I wanted to find which of 11 crystals of four elements has a transverse speed of sound of 2.049 km/s, within 0.100 km/s, calculating the transverse speed of sound for one candidate at a time with PBEsol in VASP 6.6.1. Earlier calculations provide the volume per atom for all candidates. I list them here.

| candidate | structure | volume per atom (Å³) |
|---|---|---|
| Ba2TaAlO6 | P4/mmm | 12.83 |
| LiMgPdSn | F-43m | 16.60 |
| AlGa3InAs5 | Imm2 | 23.79 |
| MgZn2BeTe4 | P3m1 | 27.74 |
| AlGa2InSb4 | Pmm2 | 30.18 |
| LuY2ScO6 | P-6m2 | 13.89 |
| Mg4TiSnO8 | F-43m | 10.90 |
| LaY2Cu3O6 | C2/m | 15.91 |
| Zn2GeSnO6 | C2/m | 11.47 |
| Al2GaBN4 | Pmm2 | 9.43 |
| ZrSi4GeN8 | F-43m | 9.44 |

For crystals of four elements, earlier results show that a larger volume per atom mostly goes with a lower transverse speed of sound, and I choose the next candidate on that basis. I started with LuY2ScO6 and obtained 3.396 km/s. The result is above the target. Next came AlGa3InAs5, with a larger volume per atom of 23.79 Å³, which gave 2.736 km/s. To bring the value down, I picked MgZn2BeTe4, with a larger volume per atom (27.74 Å³), and got 2.030 km/s. That matches the target of 2.049 km/s within the tolerance, so this is the crystal I was after.